### Adjustment of biaxial strain in the (001) plane to set the minimum optical phonon frequency of NbWO4 (Cmmm)

Target: a minimum optical phonon frequency of 144.8 cm⁻¹ for NbWO4 (Cmmm), to within 0.9 cm⁻¹. Variable: biaxial strain in the (001) plane. Calculations: PBE, the unnamed code. Calculations are available only at 0, +1, +2 and +3 %.

The first run, at 0 %, gives 131.4 cm⁻¹. The value from the first run, taken at the outermost setting, was too low. This left one side of the range open, and +1 % was tried next, with the result 144.6 cm⁻¹. This meets the target within the tolerance. No further runs were made.